Goal: find the pressure that brings the band gap of InP (zinc blende) to 0.660 eV within 0.020 eV, using WC calculations in Elk 10.4.9. I did not relax the structures in this step. They had been relaxed with PBEsol beforehand. Only the following settings can be run: 0, 2, 4 and 6 GPa.

Starting point: 0 GPa, with a result of 0.519 eV.

I began at one end of the available settings. The value was too low, so the only settings left to try were on one side, and I continued with 2 GPa. It gave 0.669 eV. The result is within tolerance of the target, so no further runs are needed. Total: two runs.